### Screening crystals that contain magnesium for a target value of density

The question here is which of 8 crystals that contain magnesium has a density of 3.056 g/cm³, within 0.100 g/cm³. The density is calculated with PBE in VASP, for one candidate at a time. Each candidate's mean atomic mass is known beforehand, as the following table shows.

```
candidate	structure	mean atomic mass (u)
Mg4Al6SO12	I-43m	21.0
CaMgHfGe2	Cmmm	77.6
Mg2WB6	P6/mmm	33.0
MgAl2N2	R-3m	21.3
SrMg2Sb2	P-3m1	76.0
Mg2ZnCdTe4	R3m	92.1
MgZn2Cd3Hg2Te8	C2	119.6
Mg8ZnCdO10	C2/m	26.6
```

The candidates are chosen with a rule drawn from earlier results for crystals that contain magnesium, in which those with a higher mean atomic mass have mostly shown a higher density. We begin with Mg2ZnCdTe4, for which the calculation gives 4.545 g/cm³. To bring the result down, a crystal with a lower mean atomic mass is chosen, namely Mg2WB6 at 33.0 u, and it yields 5.913 g/cm³. With Mg2WB6 the result moves away from the target rather than towards it. The mean atomic mass is thus not all that matters, though it still guides the further search. Since the result exceeds the target, we turn to a lower mean atomic mass and take Mg4Al6SO12, with 21.0 u, which gives 2.506 g/cm³. Joining the last two results by a straight line suggests a mean atomic mass of about 22.9 u for the target. Among the crystals not yet calculated, MgAl2N2, with 21.3 u, lies nearest, and its result is 3.078 g/cm³. That agrees with 3.056 g/cm³ within the tolerance, so this crystal is the one we were looking for.